Problem: at which biaxial strain in the (100) plane does the Fermi velocity of TiAl (P4/mmm) reach 3.952 ×10⁵ m/s, to within 0.008 ×10⁵ m/s? This is answered by calculations with LDA in CP2K. The available settings are -2.4, -1.2, 0, +1.2 and +2.4 %. Runs cannot be performed anywhere else.

At 0 % the result is 3.837 ×10⁵ m/s. The value is below the target. With a single run the direction is unknown, so we try -1.2 %, which gives 3.875 ×10⁵ m/s. A straight line through the two latest results meets the target near -3.6 %, so the next run is at -2.4 %: 3.952 ×10⁵ m/s. This is within the tolerance of the target, so the search ends here.

The runs described above are collected in the following table, in the order they were performed.

| strain (%) | mean Fermi velocity (×10⁵ m/s) |
|---|---|
| 0 | 3.837 |
| -1.2 | 3.875 |
| -2.4 | 3.952 |